The volume per atom of crystals that contain fluorine: a targeted search

Among 16 crystals that contain fluorine, a crystal is sought whose volume per atom equals 21.871 Å³ to within 0.600 Å³. Candidates are calculated one after the other with r2SCAN+D3(BJ)-ATM in the unnamed plane-wave code. The table below lists the candidates together with their mean atomic masses, which are already known.

| candidate | mean atomic mass (u) |
|---|---|
| C5F4 (P2_1/c) | 15.1 |
| Li2TiF6 (P4_2/mnm) | 19.5 |
| SbI3ClF7 (P1) | 55.9 |
| InOF (Fddd) | 49.9 |
| Ba6NO3F2 (C2/m) | 77.0 |
| CF4 (C2/c) | 17.6 |
| GaInF6 (R-3) | 37.3 |
| Ti3Br2Cl4F6 (C2/m) | 37.3 |
| Ti3Br5ClF6 (C2) | 46.2 |
| Li2ClF (P4/mmm) | 17.1 |
| NaMgF3 (cubic perovskite) | 20.9 |
| KMgF3 (cubic perovskite) | 24.1 |
| KSrCO3F (P-6m2) | 29.4 |
| TiCl2F2 (Cmmm) | 31.4 |
| H3CF (P2_1/c) | 6.8 |
| TiBr2F2 (Cmmm) | 49.1 |

For crystals that contain fluorine, earlier results indicate that the volume per atom is mostly larger where the mean atomic mass is higher. The choice of the next candidate follows this. For KSrCO3F, the first candidate, the calculated volume per atom is 15.878 Å³. The result lies below the target. Moving to a higher mean atomic mass, the next candidate is InOF, at 49.9 u, and it gives 12.555 Å³. For InOF, the result deviates further from the target, which the rule of thumb does not predict. Factors other than the mean atomic mass evidently contribute, and the search continues. Since the value is too low, a candidate with a higher mean atomic mass follows, namely Ba6NO3F2 with 77.0 u. The calculation gives 21.516 Å³. This crystal is therefore the one sought, and the search ends.